The search covers 11 crystals that contain boron, with the aim of finding a volume per atom of 13.4 Å³ (tolerance 0.3 Å³). Candidates were calculated one after another with PBE in Quantum ESPRESSO.

Known values of the mean atomic mass for the candidates are as follows.

```json
[
  {"candidate": "Cr2AlB2", "structure": "Cmmm", "mean atomic mass (u)": 30.52},
  {"candidate": "W2B", "structure": "Pbcn", "mean atomic mass (u)": 126.16},
  {"candidate": "BaSnB2O6", "structure": "R-3", "mean atomic mass (u)": 37.37},
  {"candidate": "CsBe2BO3F2", "structure": "R32", "mean atomic mass (u)": 27.53},
  {"candidate": "Ga4B3P7", "structure": "Cm", "mean atomic mass (u)": 37.72},
  {"candidate": "Nb3VB4", "structure": "Pm", "mean atomic mass (u)": 46.61},
  {"candidate": "ZrCo3B2", "structure": "P6/mmm", "mean atomic mass (u)": 48.27},
  {"candidate": "Al3BN4", "structure": "Cm", "mean atomic mass (u)": 18.47},
  {"candidate": "B6P", "structure": "R-3m", "mean atomic mass (u)": 13.69},
  {"candidate": "LaPt2B", "structure": "P6_222", "mean atomic mass (u)": 134.97},
  {"candidate": "Ba3Mg2ZnB3O9F3", "structure": "R3", "mean atomic mass (u)": 36.16}
]
```

Within crystals that contain boron, earlier results link a higher mean atomic mass to a larger volume per atom in most cases. The candidates were chosen on this basis.

The first candidate is B6P, with a volume per atom of 8.7 Å³.

The value lies below the target. Nb3VB4, whose mean atomic mass is higher at 46.61 u, was calculated next and gives 10.9 Å³.

Since the value falls short of the target, ZrCo3B2 was taken next because of its higher mean atomic mass of 48.27 u. The result is 10.3 Å³.

ZrCo3B2 moved the result away from the target. The mean atomic mass thus does not fully govern the outcome, and the search was continued. To raise the result, a candidate with a higher mean atomic mass was selected: W2B, with 126.16 u. It gives 13.2 Å³.

This crystal meets the criterion, and the search stops here.